We search among 11 crystals of space group Pm for one with a minimum direct gap of 3.080 eV. A difference of 0.100 eV is allowed. Each candidate is calculated in turn with PBEsol in VASP. The table shows the formation energy for each candidate. These values come from earlier calculations.

| candidate | formation energy (eV/atom) |
|---|---|
| Hf2TiSiO8 | -3.20 |
| BaCaZr2O6 | -3.34 |
| YSc2AlN4 | -1.66 |
| In4SeS3 | -0.51 |
| Y6ZnSiN8 | -1.39 |
| AlGa2BAs4 | -0.14 |
| Al2B2PN3 | -0.88 |
| In3BN4 | 0.00 |
| Al4Ga4SbAs7 | -0.33 |
| Ga3AlAs4 | -0.33 |
| ZrSi5N8 | -1.18 |

Earlier results for crystals of space group Pm show a pattern. Those with a higher formation energy mostly have a smaller minimum direct gap. We use this to choose the next candidate.

First we calculate Y6ZnSiN8. Its minimum direct gap is 1.247 eV.

The value is below the target. Next comes Hf2TiSiO8, whose formation energy is lower at -3.20 eV/atom. The result is 1.937 eV.

This lies below the target. So we move to a lower formation energy. BaCaZr2O6 has -3.34 eV/atom and gives 3.393 eV.

The search ends here without a match. From the results so far and the rule behind the search, the wanted crystal should have a formation energy between -3.34 eV/atom and -3.20 eV/atom. No untried candidate falls in that range. The closest result was that of BaCaZr2O6, at 3.393 eV.